We look for the biaxial strain in the (0001) plane at which ZnCdTe2 (R3m) has a density of 6.03 g/cm³, within 0.01 g/cm³, using SevenNet-0+D3(BJ) calculations in SevenNet. Calculations are available only at the following settings: -4.5, -3, -1.5 and 0 %.

We start at -1.5 % and obtain 5.83 g/cm³. So far the result is too low. It is known that stretching a crystal usually lowers its density. The search therefore continues with -4.5 % and obtains 6.03 g/cm³. The target is reached at -4.5 %, with 6.03 g/cm³, after two runs.